# Locating the share of O replaced by Cl at which RuO2 (rutile) attains a required lattice parameter a

This section describes a search for the share of O replaced by Cl at which the calculated lattice parameter a of RuO2 (rutile) equals 4.587 Å within 0.020 Å. All runs used PET-OMat-S as implemented in UPET. Runs are available at 0, 6.25, 12.5 and 25 % and at no other settings.

Starting at 12.5 %, we obtain 4.704 Å.

Since the first value is above the target and its dependence on the setting is not yet known, a second run at 0 % was made. The result is 4.504 Å.

A straight line through the last two runs reaches the target at about 5.2 %. The nearest available setting is 6.25 %, which gives 4.584 Å.

This meets the target within the tolerance, and the search is therefore complete.